The aim is to find the pressure at which BeSe (zinc blende) has a maximum zone-centre phonon frequency without LO shift of 553 cm⁻¹, within 4 cm⁻¹. The runs use LDA in VASP 6.6.1. The possible settings are 0, 4, 8 and 12 GPa. Values between them were not calculated.

The search starts at 12 GPa. This gives 606 cm⁻¹. A result that is too high at an extreme setting leaves settings on one side only. The search therefore continued with 8 GPa. This run gave 580 cm⁻¹.

A straight line through the last two runs reaches the target at about 3.8 GPa. The nearest available setting is 4 GPa. It gives 552 cm⁻¹. The result lies within the tolerance. No further runs were needed.